To find the thickness of a film with (11-20) faces at which NbN (NiAs type) has a density of states near the Fermi level of 0.400 states/eV per atom (within 0.020 states/eV per atom), I ran a series of PBE calculations in the unnamed plane-wave code. Calculations can only be run at the following settings: 4.5, 6, 7.5 and 9 Å.

At 4.5 Å, the calculation gives 0.768 states/eV per atom. An extreme setting was used first, and the value it produced is too high. The remaining options are all on one side, so the next run is at 6 Å, with the result 0.677 states/eV per atom. Since the previous step helped but did not suffice, 7.5 Å was tried next and gave 0.524 states/eV per atom. Going further in the same direction, at 9 Å, the result was 0.412 states/eV per atom. This agrees with 0.400 states/eV per atom within the tolerance, so no further runs are needed.